Screening crystals that contain carbon for a chosen bulk modulus

We have 14 crystals that contain carbon, and we want the one whose bulk modulus comes to 169.68 GPa, give or take 10.00 GPa. Each candidate gets its own PET-OMat-S calculation in UPET.

We start from what earlier calculations tell us about the formation energy of each candidate:

```
candidate    structure  formation energy (eV/atom)
Zr2HfC        P6_3/mmc                     -0.4573
GeSn2C      I2_12_12_1                      0.5683
Si5Ge2PbC4        Pmm2                      0.4063
ZrVC2           P4/mmm                     -0.5000
TaNb4C5           C2/m                     -0.5490
ZrV2CN2           Imm2                     -1.0055
Zr2TaC        P6_3/mmc                     -0.3463
Ta2NbC3           Immm                     -0.6046
Hf2SiC            R-3m                     -0.7562
K4ZnSeC            R3m                     -0.0007
Fe2TeC          Pmc2_1                      0.4397
HfTa2Mo3C6          Pm                     -0.3463
Li2P2C          I4/mmm                     -0.0600
Si3PbC4           P3m1                      0.3698
```

Earlier results give a useful rule for crystals that contain carbon: where the formation energy is higher, the bulk modulus is mostly lower. We let this guide the choice. Starting with Si5Ge2PbC4, the bulk modulus is 123.26 GPa. This is below the target. The next crystal is Si3PbC4, whose formation energy of 0.3698 eV/atom is lower. It gives 163.51 GPa. So this crystal is the one we wanted, and we are done.